### Shear modulus among crystals that contain indium

We look for a shear modulus of 115.5 GPa, within 4.0 GPa, among 13 crystals that contain indium. Each candidate gets its own PET-OMAD-S calculation in UPET. We start from earlier calculations of the formation energy. The table gives it for every candidate.

| candidate | structure | formation energy (eV/atom) |
|---|---|---|
| Al2In3Sb3P2 | Imm2 | −0.1507 |
| GaInAs2N4 | P3m1 | 0.3584 |
| Ga2In2As3N | Fmm2 | −0.1597 |
| Sc2AlInN4 | P2/m | −1.2469 |
| Sc2AlInN4 | R-3m | −1.2674 |
| Sc8AlInN10 | P2/m | −1.7639 |
| Sr3Al6InCd2Sb3 | P31m | −0.1674 |
| Al2InBiP2 | Cm | −0.2102 |
| ScAl2In3N6 | P3m1 | −0.7038 |
| InAuP2 | R3m | 0.0747 |
| ZnInBiTe | R3m | −0.1108 |
| MgIn2GeN4 | I-4 | −0.3350 |
| ScGaIn2N4 | R-3m | −0.4434 |

We rely on a trend seen in crystals that contain indium. There, the shear modulus is mostly lower when the formation energy is higher. The trend applies only to crystals that contain indium.

The search begins with ScGaIn2N4. The result is 95.2 GPa. Too low. Next comes ScAl2In3N6, whose formation energy is lower at −0.7038 eV/atom. Its result is 59.2 GPa. Contrary to the rule of thumb, ScAl2In3N6 moved the result away from the target. The formation energy does not account for everything. More candidates follow. Since the result is too low, the next choice is Sc2AlInN4 (R-3m), with a lower formation energy of −1.2674 eV/atom. The calculation gives 116.0 GPa. This is within the tolerance. The search is complete.